Using LDA in GPAW 26.7.0, the lattice parameter a is calculated for candidates from 10 crystals of the CsCl type in turn until one lies within 0.03 Å of 3.51 Å. The candidates and their known mean atomic mass are as follows.

```
candidate  mean atomic mass (u)
FePd                      81.13
TlHg                     202.49
CaPd                      73.25
NiSn                      88.70
TiZn                      56.62
FeRu                      78.46
LiBi                     107.96
TiCo                      53.40
AgRu                     104.47
GaSb                      95.74
```

The choice is guided by earlier results for crystals of the CsCl type: a larger lattice parameter a is mostly found where the mean atomic mass is higher.

The search starts with TiZn, which gives 3.06 Å.

To bring the value up, LiBi is calculated next, with a higher mean atomic mass of 107.96 u. It yields 3.53 Å.

This crystal is the one that was looked for, and the search ends here.